Among 10 crystals of space group I-4m2, we look for one with a Debye temperature of 188.21 K, within 4.00 K. The Debye temperature is calculated for one candidate at a time with Stillinger-Weber in LAMMPS 22 Jul 2025. We already know the mean atomic mass of all candidates. The table lists it.

\begin{tabular}{lr}
\hline
candidate & mean atomic mass (u) \\
\hline
Hg5TeSe4 & 144.6 \\
Hg7Se2S5 & 123.0 \\
Hg5SeS4 & 121.0 \\
CdHgSeS & 106.0 \\
ZnCd4Te4Se & 110.4 \\
Zn2HgS3 & 71.3 \\
ZnCd2Se2S & 80.0 \\
Hg3SeS2 & 124.1 \\
Zn2CdS3 & 56.6 \\
Cd2HgSeS2 & 94.8 \\
\hline
\end{tabular}

Earlier results for crystals of space group I-4m2 show that those with a higher mean atomic mass mostly have a lower Debye temperature. This trend guides the choice among the candidates.

Starting with Hg5SeS4, we find a Debye temperature of 194.04 K.

To bring the value down toward the target, we take Hg3SeS2, with a higher mean atomic mass of 124.1 u. Its result is 188.78 K.

The target of 188.21 K has now been reached closely enough, and this crystal ends the search after two runs.